The task is to find the pressure at which Ni4SiGe3 (Pm) has a mean nearest-neighbour distance of 2.3395 Å, to within 0.0010 Å. The calculations use PBE in SIESTA. Only 0, 1.5, 3 and 6 GPa can be chosen as settings for a run.

We start at 0 GPa and obtain 2.3523 Å. At this point the value is too high. Recall that pressure usually brings the atoms closer together. Following this, we move to 3 GPa, which gives 2.3397 Å. This matches the target of 2.3395 Å within the tolerance, so the search stops after two runs.